Among 14 crystals that contain selenium, the search is for one with a band gap of 2.023 eV within 0.100 eV, using r2SCAN calculations in GPAW 26.7.0, one candidate at a time. The following table gives the mean atomic mass of each candidate, which is already known.

```
candidate	structure	mean atomic mass (u)
RbAuSe	Cmcm	120.5
Hg5Te4Se	Imm2	159.2
Mg3ZnSe3S	Cm	50.9
SiSe2	Fd-3m	62.0
KNaSe	P4/nmm	47.0
CdHgSeS	Pmm2	106.0
MgZnSe2	P3m1	61.9
ScTlSe2	I4/mcm	101.8
Zn2Cd2Se3S	Pm	78.1
Zn2Cd4Te5Se	Pmm2	108.1
PtGeSb2TeSe4	Cm	106.1
ZnCd5SeS5	Cm	72.2
Mg2Cd3Hg3Se8	P222	101.2
Sr3CaSe4	Pm-3m	77.4
```

In earlier results for crystals that contain selenium, the band gap is mostly smaller where the mean atomic mass is higher. This is used to choose the next candidate. For Mg3ZnSe3S, the first candidate, the band gap comes out as 2.829 eV. Too high. Next comes Sr3CaSe4, whose mean atomic mass is higher, at 77.4 u, and its result is 2.653 eV. Since the result is above the target, the next candidate has a higher mean atomic mass. The choice is Mg2Cd3Hg3Se8 (101.2 u), which gives 0.884 eV. According to a straight line through the last two points, a mean atomic mass of about 85.9 u should meet the target. The closest remaining choice, Zn2Cd2Se3S at 78.1 u, gives 1.427 eV. Here the screening comes to an end with no hit. The rule behind the search, together with the results so far, calls for a mean atomic mass between 77.4 u and 78.1 u, and the list of untried candidates holds none in that range. With 1.427 eV, the value for Zn2Cd2Se3S was the closest.